Goal: a maximum atomic spin moment of 1.62 μB (within 0.01 μB) for VPt2Te2Se4 (P-3m1), to be reached by adjusting the biaxial strain in the (0001) plane. All runs used PBE+D3(BJ) in GPAW. Runs were possible only at -2, -1, 0, +1 and +2 %.

First run at 0 %: 1.59 μB. Too low. With only one point the direction was not known, so a second run followed at +2 %, giving 1.65 μB.

A straight line through the last two runs reached the target at about +1.0 %. The nearest available setting was +1 %, which gave 1.62 μB. The search ended here, since the result was inside the tolerance. Total: three runs.